Which of 12 crystals of four elements has an effective hole mass of 2.09 mₑ, within 0.07 mₑ? To answer this, the candidates are calculated one at a time with r2SCAN+rVV10 in VASP 6.6.1. All structures had first been relaxed with PBEsol.

Below, the minimum direct gap of each candidate is given. All values stem from earlier calculations.

```
candidate	structure	minimum direct gap (eV)
CsLiTa2O6	Pmm2	4.01
LuGa2InO6	P-3m1	2.78
AlGa3AsP3	Cm	1.92
RbMg4ScAs4	P2/m	0.83
LuScAl2O6	P4/mmm	2.96
SiGe2SnO8	C2/m	2.54
Pb2SeSO6	Pm	3.44
YScAl2N4	Pmm2	1.35
HfSi2SnO8	Pmmm	2.62
LaLuTa2O8	C2	4.55
Sc2ZnGeO6	I4/m	2.15
Cs2TeBr3Cl3	R3m	2.71
```

For crystals of four elements, a larger minimum direct gap mostly goes with a larger effective hole mass. The search uses this as a guide.

The first calculation is for Pb2SeSO6. Its effective hole mass is 1.81 mₑ. This lies below the target. A crystal with a larger minimum direct gap is tried next: CsLiTa2O6, at 4.01 eV. The result is 1.43 mₑ. For CsLiTa2O6, the value moved away from the target, against the rule. The minimum direct gap alone does not decide the result. The search continues. Since the result lies below the target, the next candidate has a larger minimum direct gap. It is LaLuTa2O8, at 4.55 eV, and it gives 2.04 mₑ. That matches the target. No further crystal needs to be checked.